Task: which of 14 crystals that contain cadmium has a Young's modulus of 102.48 GPa, within 3.00 GPa? We calculate the Young's modulus with AM05 in SIESTA 5.4.2, one candidate at a time.

Earlier calculations provide one more number per candidate, the volume per atom. See the table.

| candidate | structure | volume per atom (Å³) |
|---|---|---|
| Na2Cd3Te4 | P-43m | 33.651 |
| MgCd2Se3 | P6_3mc | 28.412 |
| Cd3SeS2 | Imm2 | 25.790 |
| NaCd | CsCl type | 24.951 |
| SrCd | CsCl type | 31.475 |
| ZnCdSn2O6 | R3 | 12.341 |
| CdS | wurtzite | 25.332 |
| Zn2CdHgS4 | Cm | 22.517 |
| Zn3CdO4 | P-43m | 12.750 |
| LiLaCdP2 | Pmmm | 19.304 |
| CdSe | wurtzite | 29.049 |
| MgCd2Te3 | P6_3mc | 34.952 |
| Mg2ZnCdO4 | Pm | 13.113 |
| LiLaCdSb2 | Pmmm | 25.563 |

For crystals that contain cadmium, earlier results show that a larger volume per atom mostly goes with a lower Young's modulus. We use this to pick the next candidate. For ZnCdSn2O6, the first candidate, the Young's modulus is 121.52 GPa. The value is above the target. So the next crystal should have a larger volume per atom. LiLaCdP2 has 19.304 Å³, and it gives 103.66 GPa. This meets the target: LiLaCdP2 gives 103.66 GPa. The search took two runs.